For CsO (Immm), we are looking for the share of Cs replaced by Rb that gives a band gap of 3.511 eV within 0.008 eV. Each run is an HSE06@PBE calculation in GPAW. All geometries come from an earlier relaxation with PBEsol. For now, the set of settings we can run is limited to 0, 16.7, 50, 83.3 and 100 %.

Starting from 0 %, we get 3.408 eV. A value that is too low from the very end of the range narrows things down to one side. Our next run therefore used 16.7 %, and it returned 3.414 eV. The value moved toward the target but fell short, so the next run is further along, at 50 %, giving 3.441 eV. Since the last step was in the right direction but too short, we pushed on to 83.3 %, which gives 3.514 eV. With that inside the tolerance, we can stop. The search used four runs altogether.